**Which biaxial strain in the (0001) plane gives SnBi4Te7 (P-3m1) the density we want?**

I want the density of SnBi4Te7 (P-3m1) to come to 7.242 g/cm³, within 0.010 g/cm³, and I search for the biaxial strain in the (0001) plane that achieves this with rev-vdW-DF2 calculations in VASP 6.6.1. Runs are available at 0, +1.2, +2.4 and +3.6 % and at no other setting.

Starting at +1.2 %, I obtain 7.376 g/cm³. The current result is too high. I use the fact that stretching a crystal usually lowers its density to choose the side, and run +3.6 %. The result is 7.240 g/cm³.

That is within the tolerance, which ends the search. An interpolation between the runs gives about +3.56 % for exactly 7.242 g/cm³.